Using CHGNet 0.3.0 in the chgnet package, we look for the biaxial strain in the (11-20) plane that brings the density of HfMoN2 (P-6m2) to 11.70 g/cm³, within 0.01 g/cm³. We're limited here, because the only settings available for a run are 0, +0.5, +1 and +1.5 %.

We start at 0 %, which gives 11.77 g/cm³. What we have so far is too high. Physics helps here: stretching a crystal usually lowers its density. Following that, the next setting is +0.5 %, and it gives 11.73 g/cm³. From the last two runs, a straight line suggests about +0.88 %. So +1 % is next, being the nearest we have, and it comes out at 11.70 g/cm³. This lands close enough to 11.70 g/cm³, so we are done after three runs.